Finding the share of V replaced by W at which Ti3V2Si3 (P6_3/mcm) reaches a target volume per atom

Which share of V replaced by W gives Ti3V2Si3 (P6_3/mcm) a volume per atom of 14.445 Å³? We accept results within 0.040 Å³. The calculations use GPAW with PBE. Only a fixed set of settings can be used. These are 0, 25, 50, 75 and 100 %.

The first setting is 75 %. It gives 15.097 Å³.

The value is too high. We do not yet know the direction, so a second run is made at 25 %. The result is 14.668 Å³.

The last step went the right way, but not far enough. So we go on to 0 %. It gives 14.460 Å³.

This meets the target. The search is over after three runs.